### Selection among crystals that contain oxygen of a crystal with a prescribed elastic constant C12

The aim is to identify, among 13 crystals that contain oxygen, one with an elastic constant C12 of 133.9 GPa within 5.0 GPa. The candidates are calculated one after the other with MACE-MPA-0 in MACE 0.3.16.

The table below lists the volume per atom of the candidates, as obtained in earlier calculations.

\begin{tabular}{lr}
\hline
candidate & volume per atom (Å³) \\
\hline
NaNbO3 (cubic perovskite) & 12.9 \\
NbGeO4 (R-3m) & 10.6 \\
HfSiO4 (I4\_1/amd) & 11.0 \\
AlFeO3 (R32) & 9.7 \\
ZrNb2GeO8 (I-42m) & 11.0 \\
KNaO (half-Heusler) & 19.1 \\
FeNi2TeO6 (R3) & 11.1 \\
LuAl2BiO6 (Fm-3m) & 10.5 \\
Sc3GaCu4O8 (P-3m1) & 12.8 \\
TiRuO4 (P-42\_1m) & 10.8 \\
LaMgNO (P4/mmm) & 15.0 \\
SrNbAl2O6 (P-3m1) & 12.1 \\
Mg3ZnO4 (P3m1) & 12.2 \\
\hline
\end{tabular}

For crystals that contain oxygen, a larger volume per atom has mostly been found to go with a lower elastic constant C12 in earlier results, and the choice of the next candidate is guided accordingly.

1. A value of 79.4 GPa results for Sc3GaCu4O8, the first candidate.
2. The value is too low. The next candidate is therefore LuAl2BiO6, whose volume per atom is smaller, at 10.5 Å³, and for which 131.8 GPa is obtained.

The result lies within the tolerance of the target, so this is the crystal that was looked for, and the search is concluded after two runs.